### Selection among films with (010) faces by ionisation energy

Which of 11 films with (010) faces has an ionisation energy of 4.5 eV within 0.1 eV? Candidates are calculated one at a time with r2SCAN in the unnamed plane-wave code.

For each candidate, band gap is already available from earlier calculations:

```
candidate       crystal structure    film  band gap (eV)
Si2N2O(010)                Cmc2_1   8.3 Å            3.6
TlAgTe(010)                  Pnma   7.3 Å            0.9
HfO2(010)                    Pnma   8.2 Å            4.4
NaCdSb(010)                  Pnma  11.8 Å            0.6
Ga3Sb2P(010)                 Imm2  12.5 Å            0.5
Na3Ag2Cl5(010)               Immm   5.5 Å            3.0
Li2PdO2(010)                 Immm   5.7 Å            1.4
ScInN2(010)                  C2/m   6.5 Å            0.6
In3AsP2(010)                 Imm2   6.3 Å            0.8
ScAlN2(010)                Pna2_1   3.4 Å            2.5
BaMgF4(010)                Cmc2_1   7.3 Å            7.7
```

Guide for films with (010) faces: a larger band gap mostly means a higher ionisation energy, according to earlier results. First run: Na3Ag2Cl5(010), giving 5.7 eV. The result is above the target, so the next candidate has a smaller band gap: Li2PdO2(010), at 1.4 eV. It gives 4.3 eV. Since the value falls short of the target, ScAlN2(010) is chosen next for its larger band gap of 2.5 eV. Result: 4.5 eV. This crystal meets the target of 4.5 eV within tolerance. The search ends after three runs.